Question: which of 9 crystals of space group P3m1 that contain selenium has a bulk modulus of 65 GPa, within 1 GPa? Method: LDA in SIESTA, one candidate per run. For each candidate, the formation energy is known from earlier calculations. The values follow.

| candidate | formation energy (eV/atom) |
|---|---|
| Cd2TeSe | -0.3985 |
| MgCdHgSe3 | -0.6655 |
| ZnCdHgSe3 | -0.3896 |
| CdGeSe | -0.0756 |
| Zn2TeSe | -0.3588 |
| Cd2HgSe3 | -0.3812 |
| ZnGeSe | -0.0143 |
| Sn3TeSeS | -0.4785 |
| ZrSeS | -1.6147 |

Among crystals of space group P3m1 that contain selenium, those with a higher formation energy mostly have a higher bulk modulus. The search uses this as a guide.

First candidate: ZnGeSe, with a bulk modulus of 69 GPa.

Above the target. The search turns to Cd2HgSe3, whose formation energy is -0.3812 eV/atom, a lower value. Its result is 65 GPa.

That is close enough to 65 GPa. This crystal is the one looked for.